For CdSiAs2 (I-42d), the biaxial strain in the (100) plane is sought at which the minimum direct gap amounts to 0.97 eV, with a tolerance of 0.01 eV. Calculations with r2SCAN in the unnamed code serve to find it. The settings open to calculation are restricted to -1, 0, +1 and +2 %.

At 0 %, the first run yields 1.09 eV.

The value obtained is too high. To establish which way to go, a further run is carried out at +2 %, which yields 0.97 eV.

With this result the target of 0.97 eV is reached within the tolerance, and the search is ended.